Calculations with CHGNet 0.3.0 in the chgnet package were used to find the biaxial strain in the (0001) plane that brought the mean nearest-neighbour distance of Co3RuSi4 (R3) to 2.3368 Å, within 0.0002 Å. Settings available for the runs: -1.5, -0.75, 0, +0.75 and +1.5 %. Nothing in between could be run.

Run 1 was made at 0 % and gave 2.3300 Å.

Since the value was too low and stretching a crystal usually moves its atoms apart, the setting was moved to +1.5 %. That run gave 2.3368 Å.

That met the target within the tolerance. The search was closed after two runs.